Searching crystals that contain niobium for a target density

Among 17 crystals that contain niobium, we look for a density of 10.13 g/cm³, with a tolerance of 0.30 g/cm³. The density is calculated with SevenNet-0 in SevenNet, one crystal after another. We already know the mean atomic mass of all candidates. It is listed here.

```json
[
  {"candidate": "Sr2NbPbO6", "structure": "P4/mmm", "mean atomic mass (u)": 57.1},
  {"candidate": "Zr2NbO6", "structure": "P-3m1", "mean atomic mass (u)": 41.3},
  {"candidate": "Ta2NbVC2", "structure": "P3m1", "mean atomic mass (u)": 88.3},
  {"candidate": "HfNbPb2O6", "structure": "Pmm2", "mean atomic mass (u)": 78.2},
  {"candidate": "NbInO4", "structure": "Cmmm", "mean atomic mass (u)": 45.3},
  {"candidate": "TiNb2C3", "structure": "P-3m1", "mean atomic mass (u)": 45.0},
  {"candidate": "Li2TaNbO6", "structure": "R-3", "mean atomic mass (u)": 38.4},
  {"candidate": "Nb3VO8", "structure": "Immm", "mean atomic mass (u)": 38.1},
  {"candidate": "NbSO", "structure": "Cmmm", "mean atomic mass (u)": 47.0},
  {"candidate": "HfTi2NbO8", "structure": "Pmmm", "mean atomic mass (u)": 41.3},
  {"candidate": "YNbPt2", "structure": "Amm2", "mean atomic mass (u)": 143.0},
  {"candidate": "Nb2Cr2SiC3", "structure": "P3m1", "mean atomic mass (u)": 44.2},
  {"candidate": "KLiNb2Se4", "structure": "P-3m1", "mean atomic mass (u)": 68.5},
  {"candidate": "TaNbTc2", "structure": "Heusler", "mean atomic mass (u)": 117.0},
  {"candidate": "TaNbMn4", "structure": "F-43m", "mean atomic mass (u)": 82.3},
  {"candidate": "Hf2TiNbSi4", "structure": "Pm", "mean atomic mass (u)": 76.3},
  {"candidate": "NbCo3Rh3W", "structure": "P-4m2", "mean atomic mass (u)": 95.3}
]
```

In earlier results for crystals that contain niobium, a higher mean atomic mass usually came with a higher density. The search makes use of this. For KLiNb2Se4, the first candidate, the density is 5.45 g/cm³. That falls short. A crystal with a higher mean atomic mass is next, namely YNbPt2 at 143.0 u, giving 12.08 g/cm³. From the last two results, a linear estimate suggests a mean atomic mass of about 121.1 u. We take TaNbTc2, the nearest remaining crystal at 117.0 u, and get 11.97 g/cm³. Too high, so we pick a lower mean atomic mass. For Ta2NbVC2, with 88.3 u, we get 10.84 g/cm³. A linear estimate from the last two results places the target near a mean atomic mass of 70.3 u. The closest remaining candidate is Hf2TiNbSi4, with 76.3 u. It gives 7.77 g/cm³. A straight line through the last two results puts the target at a mean atomic mass of about 85.5 u. Of the crystals left, TaNbMn4 comes nearest, at 82.3 u, and gives 10.28 g/cm³. This crystal is the one we were looking for.